**Looking through lead-doped crystals for the substitution energy we are after**

Take 10 lead-doped crystals. We look for a substitution energy of 1.07 eV, with a tolerance of 0.20 eV. We calculate one crystal after another with PET-OMat-S+D3(BJ) in UPET. Here is the distance to the site's neighbours of each candidate. We know these from earlier calculations.

```
candidate   crystal structure                                                                defect  mean distance to neighbours (Å)
Ga4InAs3P2                R3m                                            Pb-doped, cell of 40 atoms                             2.68
GaAlAs2                  P3m1                                            Pb-doped, cell of 48 atoms                             2.71
ScN               zinc blende                                            Pb-doped, cell of 32 atoms                             2.22
Sc2InN3                  Immm                                            Pb-doped, cell of 30 atoms                             2.37
La2AgIrSb2                R3m                                            Pb-doped, cell of 24 atoms                             3.21
GaAl3N4                 P-43m                                            Pb-doped, cell of 32 atoms                             2.16
GaInSe2                 P-6m2                                            Pb-doped, cell of 32 atoms                             2.79
SrLaAlO4                 I4mm                                            Pb-doped, cell of 35 atoms                             2.15
GaInAsP                  P3m1                                            Pb-doped, cell of 36 atoms                             2.65
SbI3                      R-3  Pb-doped, −0.5% biaxial strain in the (0001) plane, cell of 32 atoms                             3.18
```

Earlier results for lead-doped crystals show a trend. Those with a larger distance to the site's neighbours mostly have a lower substitution energy. We use this to guide the choice.

First up is Pb-doped GaAlAs2, which gives 1.79 eV. The value is above the target. Next comes a crystal with a larger distance to the site's neighbours: Pb-doped GaInSe2, at 2.79 Å. Its result is 1.12 eV. That result falls inside the tolerance. The search ends here with this crystal, after two runs.